The search covers 12 crystals of space group R3m, with the goal of a volume per atom of 22.18 Å³ within 0.80 Å³. One candidate at a time is calculated with PET-OMat-S, run in UPET.

The mean atomic mass is already known for each candidate and is listed in the following table.

| candidate | mean atomic mass (u) |
|---|---|
| In2GeI3Cl3 | 87.70 |
| Ti3CN | 33.92 |
| ScTaPd2Pb2 | 142.19 |
| Sc2AlGa2N5 | 32.64 |
| Mn2NiAuAs2 | 85.90 |
| AlIn4P2N3 | 59.02 |
| CoCuAgSn | 87.26 |
| Al2BiAs | 84.47 |
| CdSnTe3 | 122.78 |
| GaInSbN | 80.08 |
| AgPd3Sn | 109.17 |
| GaIn6As6P | 88.51 |

Earlier results for crystals of space group R3m show that those with a higher mean atomic mass mostly have a larger volume per atom. This trend guides the choice of the next candidate.

1. For In2GeI3Cl3, the first candidate, the result is 37.46 Å³.
2. To bring the value down toward the target, we move to a lower mean atomic mass with Ti3CN, whose mean atomic mass is 33.92 u. Its result is 11.72 Å³.
3. A straight line through the last two results puts the target at a mean atomic mass of about 55.77 u. Of the candidates left, AlIn4P2N3 (59.02 u) comes nearest, and it gave 18.55 Å³.
4. A straight line through the last two results puts the target at a mean atomic mass of about 72.36 u. Of the crystals left, GaInSbN comes nearest (80.08 u), and it gives 22.41 Å³.

Its result matches the target of 22.18 Å³ within the tolerance, so the search stops after four runs with this crystal.